This search targets a volume per atom of 16.671 Å³ (within 0.020 Å³) for Rb2NiF6 (Fm-3m), varying the biaxial strain in the (001) plane. All runs use PBEsol in SIESTA. Runs can be performed at 0, +1, +2 and +3 %, but not at any intermediate setting.

We start at 0 %, which gives 16.178 Å³. The result so far is too low. Since stretching a crystal usually gives it more volume, we move to +2 %, which gives 16.515 Å³. By a linear estimate the target lies near +2.9 %. The nearest setting we can use is +3 %, which gives 16.671 Å³. That result meets the target of 16.671 Å³ within the tolerance, and we stop after three runs.